### Finding the strain along [001] under uniaxial stress at which SrTiO3 (cubic perovskite) reaches a target volume per atom

This section determines which strain along [001] under uniaxial stress brings the volume per atom of SrTiO3 (cubic perovskite) to 11.840 Å³ within 0.010 Å³, using PET-OMAD-S in UPET 0.3.1. Calculations are available only at -1, 0, +1 and +2 %.

Beginning at -1 %, the calculation returns 11.706 Å³.
So far the value is too low. It is known that stretching a crystal usually gives it more volume. The next run accordingly used +1 % and obtained 11.834 Å³.
This satisfies the tolerance around the target 11.840 Å³, and the search concludes after two runs.